### The electron affinity of films with (010) faces and the choice of a crystal

Which of 14 films with (010) faces reaches an electron affinity of 2.50 eV, within 0.07 eV? Each candidate is calculated in turn with PBE+D3 in SIESTA 5.4.2. The geometries come from an earlier relaxation with PBEsol.

For each candidate the band gap is known from earlier calculations and appears in the following table.

| candidate | crystal structure | film | band gap (eV) |
|---|---|---|---|
| SiO2(010) | Cc | 4.4 Å | 5.60 |
| SbPO4(010) | P2_1/m | 14.6 Å | 3.63 |
| Mg4CdO5(010) | Immm | 8.7 Å | 2.28 |
| MgZn2Cd2Te5(010) | Imm2 | 8.9 Å | 1.96 |
| GaIn2As2P(010) | Imm2 | 8.3 Å | 0.98 |
| Ga5InP6(010) | Cm | 17.5 Å | 1.03 |
| Na2Ag3Cl5(010) | C2/m | 3.9 Å | 2.98 |
| MgZn3SeS3(010) | Cm | 3.9 Å | 3.56 |
| Li2ZnGeO4(010) | C2/m | 4.4 Å | 1.62 |
| Al2Ga3As5(010) | Cm | 8.1 Å | 1.10 |
| Ga2InSb2P(010) | Imm2 | 4.3 Å | 0.32 |
| MgGeN2(010) | Pna2_1 | 10.0 Å | 2.23 |
| Rb2S(010) | Pnma | 10.1 Å | 1.95 |
| LaBO3(010) | Pnma | 10.2 Å | 3.85 |

Since earlier results for films with (010) faces mostly pair a larger band gap with a smaller electron affinity, the search is steered accordingly. Starting with GaIn2As2P(010), the result is 3.79 eV. Too high. Moving to a larger band gap, the next candidate is Na2Ag3Cl5(010) (2.98 eV), which gives 2.49 eV. The crystal sought is thus found, its value meeting the target of 2.50 eV within the tolerance.